At which strain along the line at right angles to a shortest lattice vector under uniaxial stress does PtSe2 (single layer) reach a band gap of 1.86 eV, within 0.01 eV? We settle this with GLLB-SC calculations done in GPAW 26.7.0. Before these calculations, the structures had already been relaxed with PBEsol. The available settings are 0, +1, +2 and +4 %, and any answer must come from this list.

The first run, at 0 %, gives 1.98 eV.

The first run already used the setting at the end of the range, and its value came out too high. Only settings on one side remain, so the next run used +2 %, which gave 1.87 eV. That result falls inside the tolerance, and the search ends after two runs.